Goal: a mean nearest-neighbour distance of 2.5368 Å for Al8NiCuMo2 (P4/mmm), within 0.0007 Å, by choice of biaxial strain in the (100) plane. The runs are done with PET-MAD-S 1.6 in UPET 0.3.1. The calculations can be set up for the following settings and no others: -3.6, -2.4, -1.2 and 0 %.

The first run, at 0 %, gives 2.5422 Å. So far the result is too high. We know that stretching a crystal usually moves its atoms apart. This points to -1.2 % as the next setting, which gives 2.5365 Å. The value is close enough to the target, so the search ends after two runs.